Which of 13 crystals of space group Cm has a maximum zone-centre phonon frequency without LO shift of 231.69 cm⁻¹, within 20.00 cm⁻¹? Candidates are calculated one at a time with PET-MAD-S 1.6 in UPET.

Known volumes per atom of the candidates, taken from earlier calculations:

| candidate | volume per atom (Å³) |
|---|---|
| Al2Ga3InSb6 | 30.1 |
| Al4As3P | 22.3 |
| SnPb5Se3S3 | 27.8 |
| Al6GaSbAs6 | 23.8 |
| CaMg2CdS4 | 25.3 |
| Ge5Sn7 | 30.2 |
| ScGa2In3N6 | 13.9 |
| Nb3AsP2 | 16.5 |
| Al4As3F3 | 18.0 |
| Ti3Ta2CN4 | 10.3 |
| GaIn4Sb5 | 33.7 |
| HfW3Si6Ge2 | 14.3 |
| TiW2MoSi5 | 13.9 |

Earlier results for crystals of space group Cm show that those with a larger volume per atom mostly have a lower maximum zone-centre phonon frequency without LO shift. This guides the choice among the candidates. ScGa2In3N6 is calculated first and gives 657.70 cm⁻¹. The result lies above the target, so the search moves to a larger volume per atom. GaIn4Sb5, at 33.7 Å³, gives 199.09 cm⁻¹. The two most recent results, joined by a straight line, point to a volume per atom of roughly 32.3 Å³. Ge5Sn7, with 30.2 Å³, is the nearest remaining candidate, and its calculation gave 238.79 cm⁻¹. Close enough to 231.69 cm⁻¹. This crystal is the one, found after three runs.